The aim is to find the thickness of a hydrogen-capped film with (110) faces at which SiC (zinc blende) has a band gap of 1.99 eV, within 0.05 eV. The runs were made with LDA in GPAW 26.7.0. The calculations start from structures that had been relaxed beforehand with PBEsol. For this question the available settings are 4.6, 7.7, 10.8 and 13.9 Å. No other values can be computed.

The search starts at 4.6 Å, with a result of 2.57 eV. The search began at the edge of the available settings, where the result came out too high. This leaves one direction open, and the run with 10.8 Å gives 1.74 eV. Since the results at 4.6 Å and 10.8 Å are on opposite sides of the target, a run at 7.7 Å, which lies in between, follows. It gives 1.98 eV. The result lies within the tolerance, and the search stops here.